### Selection of a crystal with a given elastic constant C33 from crystals of space group I4mm that contain germanium

Using UPET 0.3.1 and PET-OMat-S, the elastic constant C33 is calculated for candidates from a set of 8 crystals of space group I4mm that contain germanium, one at a time, until a value within 10.0 GPa of 379.6 GPa is found. Table: formation energy of each candidate, taken from earlier calculations.

| candidate | formation energy (eV/atom) |
|---|---|
| WSiGe | -0.095 |
| NbW2Si3Ge3 | -0.178 |
| DyCo2GeSn | -0.422 |
| VW2Si3Ge3 | -0.147 |
| SrNiGe3 | -0.463 |
| TaW2Si3Ge3 | -0.156 |
| CoW2Si3Ge3 | -0.026 |
| LuCo2GeSn | -0.374 |

In earlier results for crystals of space group I4mm that contain germanium, crystals with a higher formation energy mostly also had a higher elastic constant C33, and this is used to direct the search.

Starting with WSiGe, the calculation yields an elastic constant C33 of 410.2 GPa.

Above target. Selecting a lower formation energy: VW2Si3Ge3, formation energy -0.147 eV/atom, result 373.8 GPa.

The search is complete: the crystal sought has been identified after two runs.